We look for a crystal with a minimum direct gap of 0.68 eV within 0.10 eV among 14 crystals of three elements. Each candidate gets its own PBEsol+D3(BJ) calculation in GPAW 26.7.0. All structures were relaxed with r2SCAN before these calculations.

For each candidate, the mean atomic mass is already known:

```
candidate  structure  mean atomic mass (u)
Si6GeC5         P31m                  25.1
GaInS3           R3c                  56.1
AlAgS2          R-3m                  49.7
ZnSiO3          R-3c                  28.3
MgCdSe2         P3m1                  73.7
Si3Ge3N8          Pm                  29.6
Zn5SnTe6        P3m1                 100.9
Al3SbAs2          Cm                  58.8
Ga5InN6         P3m1                  45.6
AlGa2P3           Cm                  43.2
Al3GaSb4          Cc                  79.7
AlIn2P3           Cc                  58.3
InAlSb2         P3m1                  96.3
Ag2HgI4        P-42m                 132.0
```

For crystals of three elements, earlier results link a higher mean atomic mass mostly to a smaller minimum direct gap. We pick candidates with this in mind. Al3SbAs2 comes first. Its minimum direct gap is 1.02 eV. Since the value is too high, we choose MgCdSe2, with a higher mean atomic mass of 73.7 u, and obtain 1.16 eV. The rule of thumb fails for MgCdSe2: its result moves away from the target. The mean atomic mass is not all that counts, and the search continues. We need a higher mean atomic mass and take InAlSb2, with 96.3 u. It returns 0.32 eV. A linear estimate from the last two results suggests a mean atomic mass of roughly 86.6 u. The closest remaining candidate is Al3GaSb4 (79.7 u), which yields 0.72 eV. The answer is Al3GaSb4: its value of 0.72 eV meets the target of 0.68 eV after four runs.